The question is at which pressure the lattice parameter a of Al3In2As3P2 (R3m) reaches 3.914 Å, within 0.007 Å. We answer it with GFN1-xTB calculations in tblite 0.8.0. The available runs are at 0, 2, 4 and 8 GPa only.

The first calculation is at 0 GPa, and it gives 4.049 Å. We are too high at the moment. We know that pressure usually shortens the lattice parameters. That points to 4 GPa, which gives 3.970 Å.

From the last two runs, a straight line gives about 6.8 GPa. Closest available is 8 GPa, which gives 3.910 Å. That lands within the tolerance around the target 3.914 Å, and we stop.